## Minimum direct gap of WMoO6 (Amm2) as a function of biaxial strain in the (001) plane

Calculations with LDA in Quantum ESPRESSO are used to find a suitable biaxial strain in the (001) plane for WMoO6 (Amm2). The target is a minimum direct gap of 1.54 eV. The tolerance is 0.02 eV. Structure relaxation was done in a separate step with PBEsol. The available settings are limited to -1.6, -0.8, 0, +0.8 and +1.6 %.

The first run is at 0 %. It gives 1.37 eV.

The target is higher than this result. A second point is needed to find the direction. At +0.8 %, the value is 1.30 eV.

The linear estimate through the two latest points is −1.94 %. Rounded to an available setting, this is −1.6 %. The calculation there gives 1.54 eV.

This value, 1.54 eV at −1.6 %, lies within the tolerance. The search is complete after three runs.